**A search over the biaxial strain in the (0001) plane for the mean nearest-neighbour distance of In2O3 (R-3c)**

The target is a mean nearest-neighbour distance of 2.153 Å for In2O3 (R-3c), with a tolerance of 0.002 Å, and the setting to be varied is the biaxial strain in the (0001) plane. The calculations are done with CHGNet 0.3.0 in the chgnet package. The calculations are possible at the settings -1.5, 0, +1.5 and +3 % and at no others.

At -1.5 %, the first run gives a value of 2.140 Å. Stretching a crystal usually moves its atoms apart, as is known from physics. With the current value too low, this fixes the side on which the next setting lies, and +1.5 % was therefore run. Its result was 2.164 Å. The last two runs define a straight line that crosses the target at about +0.1 %. Of the available settings, 0 % is closest, and it yields 2.153 Å. This run, at 0 %, reaches the target with 2.153 Å, and the search concludes after three runs.